### Target quasiparticle mass enhancement among crystals of space group P-3m1

The 12 crystals of space group P-3m1 are searched for a quasiparticle mass enhancement of 1.342, within 0.010, by calculating one candidate at a time with PBEsol+DMFT in w2dynamics. The crystal structures were relaxed beforehand with r2SCAN. The calculations assume a paramagnet at 600 K.

The maximum lasting d-shell moment of each candidate is known from earlier calculations:

```
candidate  max. lasting moment of a d shell (μB)
Al3NiRh2                                   0.118
BaSr2V3O9                                  0.418
In3Ni2                                     0.033
Ti2VC3                                     0.134
Ti3AsO2                                    0.297
HfMo2C3                                    0.109
Ti2Nb4C3                                   0.110
Al3Co2                                     0.191
Ti3PO2                                     0.389
Ti3NO2                                     0.418
TiNbAlC                                    0.078
Ti3SbO2                                    0.309
```

Among crystals of space group P-3m1, those with a larger maximum lasting d-shell moment have mostly had a larger quasiparticle mass enhancement in earlier results, and the choice of candidates follows this.

First candidate: Al3NiRh2, giving 1.174.

Too low. Next is Ti3SbO2, whose maximum lasting d-shell moment is larger at 0.309 μB, giving 1.377.

The last two results, joined by a straight line, reach the target at a maximum lasting d-shell moment of about 0.276 μB. Of the remaining crystals, Ti3AsO2 with 0.297 μB is closest. It gives 1.374.

Since the value is too high, the search moves to a smaller maximum lasting d-shell moment: Al3Co2 (0.191 μB), giving 1.336.

This crystal meets the target 1.342 within the tolerance and ends the search after four runs.